Suppose we need the mean nearest-neighbour distance of Ba2HgBi2 (Ibam) to be 3.20 Å, within 0.01 Å. We find the share of Ba replaced by Sr that achieves this by calculating with PBE+D3 in CP2K 2026.2 at one setting after another. The calculations can only be run at the following settings: 0, 25, 50, 75 and 100 %.

At 100 %, the starting point, the calculation yields 3.16 Å. With the starting setting at one extreme and its result too low, the remaining options all lay in one direction. Following that direction, 75 % was run next and gave 3.18 Å.

Drawing a straight line through the last two results, we expect the target near 50 %. We take the closest setting we can, 50 %, and get 3.20 Å. The value is within the tolerance, which completes the search after three runs.